I want to know at what thickness of a film with (100) faces the ionisation energy of GeO2 (rutile) comes to 8.642 eV, within 0.009 eV, and I determine this from TPSS calculations run in VASP 6.6.1. The geometries come from an earlier relaxation with LDA. Runs are available only at 4.4, 6.6, 8.8 and 11 Å.

My first setting was 6.6 Å, which gives 8.530 eV. This is below the target, but one run alone does not show the trend. The second run, at 11 Å, gives 8.462 eV. Moving that way took the result further from the target. At 4.4 Å, on the other side, I get 8.647 eV. The result is within tolerance of the target, so no further runs are needed. Total: three runs.

Below is a summary of each run mentioned so far, kept in the order they were made.

| thickness (Å) | ionisation energy (eV) |
|---|---|
| 6.6 | 8.530 |
| 11 | 8.462 |
| 4.4 | 8.647 |